To find which of 15 crystals that contain barium has a maximum zone-centre phonon frequency without LO shift of 263 cm⁻¹ within 10 cm⁻¹, I calculated the maximum zone-centre phonon frequency without LO shift for one candidate at a time with MACE-MPA-0 in MACE 0.3.16.

The mean nearest-neighbour distance of every candidate is available from previous calculations, listed below.

| candidate | structure | mean nearest-neighbour distance (Å) |
|---|---|---|
| BaSn2PbO6 | Imm2 | 2.198 |
| BaCaHf2O6 | Imm2 | 2.180 |
| BaSnO3 | cubic perovskite | 2.265 |
| Ba10Al10InSb | Pmm2 | 3.183 |
| BaO2 | I4/mmm | 1.890 |
| Ba3LaTaAl3O12 | Amm2 | 2.112 |
| Ba2SrTi3O9 | P3m1 | 2.055 |
| BaSrZrNbO6 | Pmmm | 2.240 |
| BaSrHfNbO6 | Pmmm | 2.240 |
| BaSrZrSnO6 | P4_2/m | 2.225 |
| BaTiAl2O6 | R32 | 1.931 |
| BaZr2PbO6 | I-42m | 2.253 |
| BaCaHf2O6 | Pmm2 | 2.169 |
| Ba3Zr2TiO9 | P-3m1 | 2.232 |
| BaPO3 | P2_1/c | 1.791 |

Among crystals that contain barium, a larger mean nearest-neighbour distance has mostly gone together with a lower maximum zone-centre phonon frequency without LO shift in earlier results, and we can use that to pick candidates. The calculation for BaSnO3, the first candidate, gives 562 cm⁻¹. The result is above the target, so I moved to a crystal with a larger mean nearest-neighbour distance, namely Ba10Al10InSb (3.183 Å). That gives 261 cm⁻¹. So this crystal is the one, found after two runs.